We asked at which strain along [100] under uniaxial stress the band gap of SiGeO4 (Cmmm) reaches 4.97 eV, to within 0.01 eV, and answered this with HSE06@PBE calculations in GPAW 26.7.0. The geometries entering these calculations come from a prior relaxation with PBEsol. Only the settings -2, -1, 0, +1 and +2 % are accessible in these calculations.

The search begins at −2 %, with a result of 5.16 eV. Because the first run was made at an extreme setting and its value came out too high, the search can move in one direction only. With 0 %, the result is 5.05 eV. The linear estimate based on the last two runs is about +1.5 %. At +1 %, the nearest setting available, the result is 4.99 eV. Moving in the same direction, but further, to +2 %, gives 4.93 eV. None of the settings reaches the target of 4.97 eV within the tolerance. It lies between the results for the neighbours +1 % and +2 %. Of these, +1 % is closer, giving 4.99 eV, and a straight line between the two results reaches the target at about +1.3 %.